I search 15 crystals that contain chromium for a density of 7.934 g/cm³, allowing 0.200 g/cm³. One candidate at a time, I compute the density with PET-OMat-S in UPET. Below is the mean atomic mass of every candidate, known before the search.

```
candidate   structure  mean atomic mass (u)
Cr4GaIn        P4/nmm                 65.42
Zr4Cr2C3N3       P4mm                 45.58
Cr4C3N          Pm-3m                 32.25
TiNb2CrN4        P2/m                 42.71
ZrCr3B2        P6/mmm                 44.81
Cr2MoSn6         C222                101.36
Cr3MoO8            Pm                 31.66
RbCr5S8          C2/m                 42.99
Ti4CrFe2Ni        R3m                 51.73
Li2VCrO4         C2/m                 22.60
NaCrWS4          P2/m                 55.30
MnCrTe2         P-3m1                 90.53
ZrTa2CrW2        C2/m                145.47
HfCrSiC           R3m                 67.65
YCrO3            Pnma                 37.78
```

I choose using a trend from earlier results for crystals that contain chromium: where the mean atomic mass is higher, the density is mostly higher as well.

My first choice is ZrCr3B2, which gives 6.520 g/cm³. The value is too low, so the next candidate is Cr4GaIn, with a higher mean atomic mass of 65.42 u. It yields 7.917 g/cm³. The result is within the tolerance, so this is the crystal I wanted.